Adjusting the strain along [110] under uniaxial stress to reach a target transverse strain in Si (diamond)

Here it is shown how the strain along [110] under uniaxial stress can be found at which the transverse strain of Si (diamond) equals 0.16 % to within 0.03 %. Each run is a calculation with PBE in VASP 6.6.1. It should be kept in mind that runs are possible at -1.5, -0.75, +0.75 and +1.5 % and at no other settings.

First, the calculation is run at -1.5 %, giving 0.30 %.

A value that is too high has been obtained. As a crystal that is stretched in one direction usually shrinks across it, the next run is made at -0.75 %. This run yields 0.15 %.

The difference from the target, 0.16 %, is now within the tolerance, so the search can be ended.

For exactly 0.16 %, a setting of about -0.800 % would be needed, if the runs are interpolated.